**The mean nearest-neighbour distance of ScAlGa4N6 (Cm) as a function of strain along [001] under uniaxial stress**

The question for ScAlGa4N6 (Cm) is which strain along [001] under uniaxial stress puts its mean nearest-neighbour distance at 1.9338 Å, allowing 0.0005 Å either way. We find out with r2SCAN calculations in the unnamed code. The settings available for the runs were -3.6, -2.4, -1.2 and 0 %, and no others.

Starting with 0 %, we get 1.9374 Å.
The value so far is too high. Since stretching a crystal usually moves its atoms apart, the next setting should lie on the side that corrects this, so we try −2.4 %, which gives 1.9302 Å.
Drawing a straight line through the last two results, we expect the target at about −1.2 %. The nearest setting we can use is −1.2 %. It gives 1.9338 Å.
The result is within the tolerance, so the search is complete after three runs in total.